# Screening of crystals of space group Pmn2_1 for a chosen minimum direct gap

The aim is to identify, among 8 crystals of space group Pmn2_1, one with a minimum direct gap of 2.18 eV (within 0.09 eV), calculating candidates one after another with PBEsol in VASP.

The volume per atom of each candidate, known from earlier calculations, is listed in the following table.

| candidate | volume per atom (Å³) |
|---|---|
| LiCuBr2 | 23.030 |
| GaInN2 | 13.289 |
| ScGaN2 | 12.633 |
| ZrSnO4 | 12.494 |
| LiCuI2 | 28.684 |
| OsSnTe | 21.602 |
| LiCuCl2 | 19.247 |
| Li3VO4 | 10.502 |

Earlier results for crystals of space group Pmn2_1 show that those with a larger volume per atom mostly have a smaller minimum direct gap. This trend guided the choice of candidates. First in line is Li3VO4, yielding 4.07 eV. As the value is above the target, OsSnTe is chosen next for its larger volume per atom of 21.602 Å³, and it gives 0.77 eV. Below target. Next is GaInN2, chosen for its smaller volume per atom (13.289 Å³), with the result 0.42 eV. Contrary to the rule of thumb, the value for GaInN2 lies further from the target, which indicates that the volume per atom alone does not decide the outcome. Since the value is below the target, the next choice is ZrSnO4, whose volume per atom is smaller at 12.494 Å³. The result is 2.23 eV. Hence this crystal is the one being looked for, and no further candidates need to be examined.